Finding the biaxial strain in the (001) plane that gives NaLiPd6 (C2/m) a chosen volume per atom

The task is to find the biaxial strain in the (001) plane at which NaLiPd6 (C2/m) has a volume per atom of 14.92 Å³, within 0.02 Å³. Calculations with r2SCAN, run in VASP, provide the answer. The available runs cover -2, -1, 0, +1 and +2 % and nothing in between.

At 0 %, the first calculation yields 15.04 Å³. It is known that stretching a crystal usually gives it more volume. With the current value too high, the search moves to -1 % and obtains 14.93 Å³. The value meets the target of 14.92 Å³ within the tolerance. The search is complete after two runs.